### Biaxial strain in the (001) plane required for a target volume per atom in Ca3La3Sn2 (Pmmm)

The question addressed is at which biaxial strain in the (001) plane the volume per atom of Ca3La3Sn2 (Pmmm) comes to 31.3 Å³, within 0.1 Å³. It is answered with PET-MAD-S 1.6 calculations in UPET. Calculations can be carried out at -4.5, -3, -1.5 and 0 % and at no other settings.

A value of 31.8 Å³ results from the initial run at 0 %.

The value obtained so far is too high. Since stretching a crystal usually gives it more volume, −3 % was run next, and 30.7 Å³ was obtained.

A linear estimate from the last two runs places the target at about −1.4 %. The run is made at −1.5 %, the nearest available setting, and gives 31.3 Å³.

This lies within the tolerance of the target, and the search is stopped here.